The strain along [100] under uniaxial stress at which Mn2Ni5Pt (Cmmm) attains a chosen mean nearest-neighbour distance

The aim here is to find the strain along [100] under uniaxial stress at which Mn2Ni5Pt (Cmmm) has a mean nearest-neighbour distance of 2.4925 Å to within 0.0002 Å. We address this with PBEsol in VASP 6.6.1. Runs are available at -1, 0, +1 and +2 % and at no other settings.

Our first calculation was done at 0 %. It yields 2.4881 Å.

The value so far is too low. Since stretching a crystal usually moves its atoms apart, the next run moved to +2 %, which gave 2.4926 Å.

This is within the tolerance of the target value, so the search ends here after two runs.

By interpolation between the runs, the setting for exactly 2.4925 Å is about +1.96 %.